## Finding the thickness of a film with (110) faces that gives Al4Ni3Pt (P4/mmm) a chosen density of states near the Fermi level

For Al4Ni3Pt (P4/mmm), the question is at which thickness of a film with (110) faces the density of states near the Fermi level reaches 0.647 states/eV per atom, within 0.010 states/eV per atom. Calculations with r2SCAN+rVV10 in VASP answer it one run at a time. The crystal structures used here had been relaxed beforehand with a different method, PBEsol. It helps to keep in mind that the calculations cover just 4.1, 6.1, 8.2 and 10.2 Å, and nothing beyond these settings.

A first calculation at 10.2 Å yields 0.413 states/eV per atom. The first run already used a setting at one end of the available range, and its result came out too low. That leaves only settings on one side to try, so the next run uses 6.1 Å. It gives 0.441 states/eV per atom. The direction was right and the step too small. At 4.1 Å, further along, the result is 0.640 states/eV per atom. With this, the target of 0.647 states/eV per atom is met within the tolerance, and no further runs are needed.